## A screen of films with (11-20) faces by ionisation energy

The runs below search 12 films with (11-20) faces for one whose ionisation energy is 4.572 eV, allowing 0.070 eV either way. Each run covers one candidate and uses r2SCAN in VASP 6.6.1. The crystal structures had been relaxed with PBEsol before these calculations were made. The table below lists the band gap of each candidate, taken from earlier calculations.

```
candidate	crystal structure	film	band gap (eV)
SnC(11-20)	wurtzite	10.7 Å, H-capped	2.218
Ga3AsP2(11-20)	P3m1	3.9 Å	1.996
GeSn2Te2S(11-20)	P3m1	6.3 Å	0.451
Al3In2AsP4(11-20)	R3m	4.0 Å	2.317
La2ScAlO6(11-20)	R-3	5.6 Å	4.313
AlInCu2O4(11-20)	R-3m	6.1 Å	0.564
CdZnS2(11-20)	–	8 Å, S at the surface	2.673
MgO2(11-20)	R-3m	6.3 Å	3.003
TiTl2F6(11-20)	P-3m1	11.8 Å	3.936
MgGaInO4(11-20)	R3m	8.4 Å	2.317
TlBiTeSe(11-20)	R3m	4.4 Å	1.464
InTlS2(11-20)	R-3m	7.7 Å	1.323
```

Among films with (11-20) faces, earlier results suggest that a larger band gap mostly goes with a higher ionisation energy. The search uses this to choose the next candidate.

MgGaInO4(11-20) is calculated first, with a result of 6.243 eV. Too high, so the next choice is GeSn2Te2S(11-20), whose band gap is smaller (0.451 eV). The result is 4.561 eV. With this result the search is complete. It took two runs in total.